A target mean nearest-neighbour distance among crystals of space group Cmmm that contain ruthenium

The goal is to find, among 9 crystals of space group Cmmm that contain ruthenium, a crystal with a mean nearest-neighbour distance of 2.5710 Å. A deviation of 0.0060 Å is accepted. The mean nearest-neighbour distance of each candidate is computed separately with PET-OMat-S in UPET. The known mean atomic mass of each candidate is given in the following table.

| candidate | mean atomic mass (u) |
|---|---|
| RhRu | 102.0 |
| Al3CuRu2 | 57.8 |
| Al6NiPt2Ru3 | 76.2 |
| NiPtRu2 | 114.0 |
| IrRu | 146.6 |
| Ni3RuSi8 | 41.8 |
| CoRu | 80.0 |
| YRhRu2Si2 | 75.0 |
| Al5Co2Ru3 | 55.6 |

Within crystals of space group Cmmm that contain ruthenium, the mean atomic masses and mean nearest-neighbour distances from earlier results mostly rise together. A higher mean atomic mass thus points to a larger mean nearest-neighbour distance. This guides which candidate is tried next.

The calculation for Ni3RuSi8 comes first. It yields 2.3639 Å. The result falls short of the target. So we choose NiPtRu2, whose mean atomic mass is higher at 114.0 u. Its result is 2.6427 Å. A straight line through the last two results puts the target at a mean atomic mass of about 95.4 u. Of the crystals left, RhRu comes nearest with 102.0 u, and it gives 2.6658 Å. RhRu does not follow the rule of thumb. Its result lies further from the target, so other factors besides mean atomic mass matter. With the value too high, a candidate with a lower mean atomic mass follows. Al6NiPt2Ru3, whose mean atomic mass is 76.2 u, gives 2.5718 Å. This crystal fulfils the target of 2.5710 Å. The search is complete.